**Finding the share of Nb replaced by Ta that gives LiNbGeO5 (Pnma) a chosen lattice parameter a**

We want the share of Nb replaced by Ta at which LiNbGeO5 (Pnma) has a lattice parameter a of 7.782 Å, with a tolerance of 0.006 Å. Each run is a PBE calculation in VASP. For this question, the set of allowed settings is fixed: 0, 25, 50, 75 and 100 %.

Run 1 is at 25 % and gives 7.827 Å. The value is above the target. With only one run we cannot tell which way to move, so we try 75 %. The result is 7.765 Å. A straight line through the last two runs reaches the target at about 61 %. The nearest available setting is 50 %, and it gives 7.794 Å. No available setting meets the tolerance. The settings 50 % and 75 % are neighbours, and the target of 7.782 Å falls between their results. Of these, 50 % comes closest, with 7.794 Å. Linear interpolation between them places the target at about 60 %.